At which biaxial strain in the (100) plane does the volume per atom of MoSeS (Cm) reach 18.927 Å³, within 0.030 Å³? I answer this with SevenNet-l3i5+D3(BJ) calculations in SevenNet. For this exercise, runs are possible at 0, +0.5, +1 and +1.5 % only.

I begin with +1 %, which yields 18.978 Å³. The current result is too high. I use the fact that stretching a crystal usually gives it more volume to choose the side, and run +0.5 %. The result is 18.835 Å³. Neither +0.5 % nor +1 % gives a result within the tolerance, although they are neighbours and 18.927 Å³ lies between their results. There is no setting in between to try. The closest is +1 %, at 18.978 Å³, and a straight line between the two results suggests about +0.82 %.